### Finding the strain along [0001] under uniaxial stress at which GeS (R3m) reaches the wanted mean nearest-neighbour distance

You want to know what strain along [0001] under uniaxial stress brings the mean nearest-neighbour distance of GeS (R3m) to 2.5641 Å, give or take 0.0010 Å. I find out with PBEsol in VASP 6.6.1. The available runs cover -2, -1, 0, +1 and +2 %, with nothing in between.

Starting at -2 %, I get a value of 2.5727 Å. The first run was made at an extreme of the available settings, and the value obtained was too high. Only the settings on one side therefore remain, and 0 % is taken next. It gives 2.5565 Å. A straight line through the last two results points to about -0.9 %. I run -1 %, the closest setting available, and it gives 2.5646 Å. This meets the target 2.5641 Å within the tolerance, so no further runs are needed.